Aim: among 8 crystals of space group R3m that contain nitrogen, find one with a maximum zone-centre phonon frequency without LO shift of 776 cm⁻¹, within 20 cm⁻¹. Candidates are calculated one by one with SevenNet-l3i5+D3(BJ) in SevenNet 0.13.0. Each candidate's mean nearest-neighbour distance, taken from earlier calculations:

```json
[
  {"candidate": "ZnSiN2", "mean nearest-neighbour distance (Å)": 1.780},
  {"candidate": "Zr2BrN2Cl", "mean nearest-neighbour distance (Å)": 2.373},
  {"candidate": "Ga3In2N5", "mean nearest-neighbour distance (Å)": 2.004},
  {"candidate": "InBPN", "mean nearest-neighbour distance (Å)": 1.807},
  {"candidate": "Ga3In2As4N", "mean nearest-neighbour distance (Å)": 2.349},
  {"candidate": "ZnGeN2", "mean nearest-neighbour distance (Å)": 1.880},
  {"candidate": "YSc5In2N8", "mean nearest-neighbour distance (Å)": 2.280},
  {"candidate": "YSc2In2N5", "mean nearest-neighbour distance (Å)": 2.312}
]
```

The choice is guided by earlier results for crystals of space group R3m that contain nitrogen: a larger mean nearest-neighbour distance has mostly come with a lower maximum zone-centre phonon frequency without LO shift. Starting with YSc2In2N5, the calculated maximum zone-centre phonon frequency without LO shift is 632 cm⁻¹. The result is too low. Next comes Ga3In2N5, whose mean nearest-neighbour distance is smaller (2.004 Å). It gives 662 cm⁻¹. To go up, the next choice is ZnGeN2, whose mean nearest-neighbour distance of 1.880 Å is smaller. It gives 770 cm⁻¹. This is the crystal that was wanted, and the search ends.